# Locating a wanted maximum zone-centre phonon frequency without LO shift among crystals of space group Pm-3m

For 13 crystals of space group Pm-3m I look for a maximum zone-centre phonon frequency without LO shift of 247.85 cm⁻¹, allowing 10.00 cm⁻¹. The maximum zone-centre phonon frequency without LO shift is calculated in the unnamed code with PBEsol, one candidate after another.

Earlier calculations give the following values of bulk modulus for the candidates.

| candidate | bulk modulus (GPa) |
|---|---|
| NbV3C4 | 319.77 |
| Y3GaO | 92.98 |
| Hf3CuN4 | 268.58 |
| Sr3MgO | 34.18 |
| Sr3ZnO | 38.28 |
| Sr3GaO | 42.22 |
| NiPd3Si8 | 146.12 |
| HfIn3N4 | 182.03 |
| Y4O | 66.36 |
| Sc3ZrN4 | 231.61 |
| Sc3TiN4 | 234.04 |
| Sc3HfN4 | 235.64 |
| Ca3ZnO | 51.13 |

The choice is guided by a trend seen earlier for crystals of space group Pm-3m. Where the bulk modulus is higher, the maximum zone-centre phonon frequency without LO shift is mostly higher as well.

A first calculation, for Sr3MgO, gives a maximum zone-centre phonon frequency without LO shift of 194.12 cm⁻¹.

That is too low, so I turn to a crystal with a higher bulk modulus: Y4O, whose bulk modulus is 66.36 GPa. It gives 273.11 cm⁻¹.

From the last two results, a straight line points to a bulk modulus of about 56.07 GPa. I take Ca3ZnO, whose bulk modulus of 51.13 GPa is the closest remaining, and get 276.91 cm⁻¹.

With Ca3ZnO the value moved the wrong way, which shows that bulk modulus is not the only factor. I carry on. To bring the value down I take Sr3ZnO, whose bulk modulus of 38.28 GPa is lower. It yields 224.83 cm⁻¹.

To bring the value up I take Sr3GaO, whose bulk modulus of 42.22 GPa is higher. It yields 240.85 cm⁻¹.

This crystal meets the target of 247.85 cm⁻¹, so the search ends here.